This work finds, by LDA calculations with CP2K 2026.2, the biaxial strain in the (001) plane for which the strain normal to the plane of LaYTe6 (Amm2) equals −0.3 % to within 0.1 %. Runs are available at -1, -0.5, +0.5 and +1 % and at no intermediate values.

Starting from −0.5 %, the result is 0.3 %. Because a crystal that is stretched in a plane usually gets thinner across it, a result that is too high points to +0.5 % as the next setting. This run gives −0.3 %. This lies within the tolerance of the target, so the search ends after two runs.